I want the in-plane stress of AlGaPN (Pmc2_1) to come to -1.9 GPa, within 0.4 GPa, and I search for the biaxial strain in the (001) plane that achieves this with RPBE+D3 calculations in GPAW 26.7.0. For this exercise, runs are possible at -1.5, -0.75, +0.75 and +1.5 % only.

At -1.5 %, the first result is -4.1 GPa. With the value too low, I look at what we know: more stretching needs more tensile stress. This points me to +0.75 %, and that run gives 1.8 GPa.

The linear estimate from the last two runs is about -0.66 %. I use -0.75 %, the nearest available setting, which gives -2.0 GPa. This is within the tolerance of the target, so I stop here after three runs.